### A search for a target transverse strain of HfTi2V3N6 (C2/m) by adjusting the strain along [001] under uniaxial stress

The aim is to find the strain along [001] under uniaxial stress at which the transverse strain of HfTi2V3N6 (C2/m) reaches -0.364 %, within 0.040 %. Calculations with PBEsol in VASP are used to answer this. The choice is limited to -2, -1, +1 and +2 %, because runs were possible only at these settings.

At -1 %, the first calculation gives 0.183 %. Up to this point the value was too high. It is known that a crystal that is stretched in one direction usually shrinks across it, so the search moved to +2 % and obtained -0.382 %. This meets the target within the tolerance, which ended the search.